For Si3GeSn2 (Imm2), we search for the strain along [010] under uniaxial stress that gives a mean nearest-neighbour distance of 2.5127 Å within 0.0009 Å, calculating each setting with PET-OMat-S in UPET. Keep in mind that calculations are available only at -2, -1, 0, +1 and +2 %, so the answer has to be one of these settings.

Starting at 0 %, we find 2.5241 Å. So far the result is too high. Recall that stretching a crystal usually moves its atoms apart. Following that, we try −2 % next and obtain 2.5132 Å. That is within the tolerance, which ends the search after two runs.